**Finding the share of Nb replaced by Zr that gives Ta3Nb3Sn2 (Pmm2) a chosen density**

The aim is a density of 11.57 g/cm³ for Ta3Nb3Sn2 (Pmm2), within 0.05 g/cm³, and the setting to vary is the share of Nb replaced by Zr. Each run is a PBE calculation in CP2K. Keep in mind that the only settings I am able to compute are 0, 33.3, 66.7 and 100 %.

At 66.7 % I obtain 10.84 g/cm³. The value is too low. With only one run I cannot yet tell in which direction to move, so I make a second run at 100 %, which gives 10.58 g/cm³. The value moved the wrong way. I try 33.3 %, on the opposite side, and obtain 11.23 g/cm³. The value moved towards the target without reaching it, so I go further, to 0 %. It gives 11.57 g/cm³. The result lies within the tolerance of the target, so I am done after four runs.